The lattice parameter c of CdSe (wurtzite) as a function of pressure

The aim is the pressure that brings the lattice parameter c of CdSe (wurtzite) to 6.91 Å within 0.01 Å. The calculations use Stillinger-Weber in LAMMPS. Calculations are available only at 0, 1, 2 and 3 GPa.

The first run, at 1 GPa, gives 6.94 Å. The value so far is too high. Since pressure usually shortens the lattice parameters, the next run used 2 GPa, which gave 6.90 Å.

The result meets the target of 6.91 Å within the tolerance, ending the search after two runs. Between the runs, interpolation gives about 1.75 GPa for a value of exactly 6.91 Å.